Task: determine the biaxial strain in the (0001) plane for which the volume per atom of MgZn2S3 (P3m1) equals 20.025 Å³ to within 0.040 Å³, using LDA calculations in GPAW 26.7.0. The available settings are 0, +1, +2 and +3 %. Runs cannot be performed anywhere else.

At +1 % the result is 19.784 Å³.

The value so far is too low. Since stretching a crystal usually gives it more volume, the next setting to try is +2 %, which gives 20.042 Å³.

This meets the target: at +2 % the value is 20.042 Å³, against 20.025 Å³, after two runs.

Interpolation between the runs puts the exact value of 20.025 Å³ at about +1.93 %.